In this example we search 13 crystals that contain magnesium for one with a band gap of 3.0 eV, within 0.1 eV. Each candidate's band gap is calculated in turn with PBE+D3 in Quantum ESPRESSO. A separate method, PBE, was used to relax the crystal structures before these calculations were run. Before we start, here is the mean atomic mass of each candidate, which is known in advance.

| candidate | structure | mean atomic mass (u) |
|---|---|---|
| Mg2Zn3CdO6 | Cm | 37.8 |
| Mg2Zn2CdCuO6 | Cm | 37.6 |
| MgCu2N2 | P-3m1 | 35.9 |
| Mg2GeSnO6 | R3 | 33.6 |
| Mg3ZnO4 | Pm-3m | 25.3 |
| Mg3ZnO4 | P4/mmm | 25.3 |
| MgHg2N2 | P-3m1 | 90.7 |
| MgCd2Ag4Sn | R-3m | 99.9 |
| MgCd | P3m1 | 68.4 |
| Mg3ZnO4 | P3m1 | 25.3 |
| Mg4SiGe | R-3m | 33.0 |
| MgSiN2 | Pna2_1 | 20.1 |
| Mg2SeS | P3m1 | 39.9 |

Earlier results for crystals that contain magnesium show that those with a higher mean atomic mass mostly have a smaller band gap. We use this to guide our choice. First, MgCu2N2: the calculation gives 0.0 eV. That is too low, so we pick a crystal with a lower mean atomic mass: MgSiN2, whose mean atomic mass is 20.1 u. It gives 4.0 eV. We are above the target, so we go to Mg2GeSnO6, whose mean atomic mass is higher at 33.6 u. This gives 3.0 eV. This is close enough, so this crystal is our answer after three runs.